Finding the pressure that gives SiSn4C3 (Pmm2) a chosen change in volume per atom

The aim is to find the pressure at which SiSn4C3 (Pmm2) has a change in volume per atom of -3.23 %, within 0.10 %. The runs use rVV10 in the unnamed code. The possible settings are 0.5, 1, 1.5 and 2 GPa. Values between them were not calculated.

At 0.5 GPa, the first result is -0.90 %. A result that is too high at an extreme setting leaves settings on one side only. The search therefore continued with 1.5 GPa. This run gave -2.53 %. A linear estimate from the last two runs puts the target near 1.93 GPa. The closest setting is 2 GPa, which gives -3.24 %. This is within the tolerance, and the search ended.